# Selecting from crystals of space group P4mm that contain nitrogen by longitudinal speed of sound

Using PBEsol in VASP 6.6.1, we calculate the longitudinal speed of sound of 13 crystals of space group P4mm that contain nitrogen one at a time until we find one that reaches 9.60 km/s within 0.10 km/s.

Each candidate's volume per atom is already available from earlier calculations, and the table below sets these values out.

| candidate | volume per atom (Å³) |
|---|---|
| Y2ScInN4 | 13.2 |
| Nb2Si2CN | 11.4 |
| ScAl2GaN4 | 9.4 |
| YSc2InN4 | 12.4 |
| Nb2W2CN | 12.5 |
| CaNbNO2 | 13.4 |
| ScAl2InN4 | 10.3 |
| YScIn2N4 | 12.7 |
| BaTaNO2 | 13.9 |
| CaTaNO2 | 13.1 |
| Nb2Cr2CN | 11.1 |
| Zr2Nb2CN | 14.8 |
| SrTaNO2 | 13.3 |

Our choice is guided by earlier results for crystals of space group P4mm that contain nitrogen, in which a larger volume per atom mostly went along with a lower longitudinal speed of sound. The first candidate is Nb2W2CN, and the calculation gives a longitudinal speed of sound of 6.56 km/s. As the last result is too low, we pick ScAl2InN4, whose volume per atom of 10.3 Å³ is smaller, and find 8.53 km/s. To raise the result, a candidate with a smaller volume per atom is selected: ScAl2GaN4 (9.4 Å³), giving 9.62 km/s. That falls within the tolerance, so the search ends here with this crystal after three runs.